VSnS4 (Cmmm): setting the density through the choice of pressure

The question is at which pressure the density of VSnS4 (Cmmm) reaches 4.34 g/cm³, within 0.01 g/cm³. I approached it with PBEsol calculations in VASP. No settings other than 0, 1.5, 3 and 6 GPa can be used for the runs.

At 0 GPa, the calculation gives 4.09 g/cm³. Because pressure raises the density, and the current value is too low, the appropriate next step is 1.5 GPa. The run there gives 4.16 g/cm³.

A straight line through the last two runs reaches the target at about 5.4 GPa. The nearest available setting is 6 GPa, which gave 4.34 g/cm³. That is close enough to the target of 4.34 g/cm³, and the search concludes after three runs.